I ask at which pressure the minimum direct gap of FeC5O5 (C2/c) reaches 3.673 eV, within 0.009 eV, and answer this with revTPSS calculations in VASP 6.6.1. Before these calculations, I relaxed the crystal structures with a different method, r2SCAN+D3(BJ). I could only run calculations at 0, 1.5, 3 and 4.5 GPa, so the answer is restricted to these settings.

I begin at 0 GPa, where I find 3.761 eV. My first result, obtained at one limit of the settings, exceeded the target. With only one direction left to explore, I ran 1.5 GPa next and obtained 3.670 eV. This matches the target of 3.673 eV within the tolerance, so I stopped the search after two runs. Interpolated between the runs, the exact value of 3.673 eV lies at about 1.45 GPa.